You wanted to know at which biaxial strain in the (100) plane NbMo (Cmmm) has a volume per atom of 17.519 Å³, to within 0.050 Å³. I ran PBE in SIESTA at several settings to find out. Only -1.5, 0, +1.5 and +3 % are available as settings for these runs.

I started at 0 %, which gave 16.904 Å³. With the current value too low, and given that stretching a crystal usually gives it more volume, the sensible next step was +1.5 %. It produced 17.218 Å³. Drawing a straight line through the last two results puts the target near +2.9 %, so I went to the closest setting, +3 %, and got 17.542 Å³. With that, the target of 17.519 Å³ is met within the tolerance, and the search is done.